Among 13 crystals of space group Pmm2, one with a shear modulus of 18.21 GPa, within 2.00 GPa, is sought. The shear modulus is obtained with PET-MAD-S 1.6 in UPET, one candidate per run.

The following values of the volume per atom come from earlier calculations on the candidates.

```
candidate   volume per atom (Å³)
Sr2Li2AsP                 23.314
Sn5C3                     19.551
Hg4TeSe3                  31.166
TiWSi2                    14.491
Si5Ge8Pb3                 24.994
AlGaInAsP2                22.895
KYPt2As2                  21.946
Ba2Li2AsP                 26.292
AlGaSbN                   18.246
NbWSiC                    13.611
Cd4TeSe3                  30.381
Zn4TeSe3                  24.102
MgCdSeS                   25.655
```

The candidates are crystals of space group Pmm2. For such crystals of space group Pmm2, earlier results link a larger volume per atom with a lower shear modulus in most cases. The choice relies on this link.

The search starts with TiWSi2, which gives 69.90 GPa.

The result is too high, so the next candidate has a larger volume per atom: MgCdSeS, at 25.655 Å³. It gives 17.83 GPa.

This crystal meets the target, which ends the search.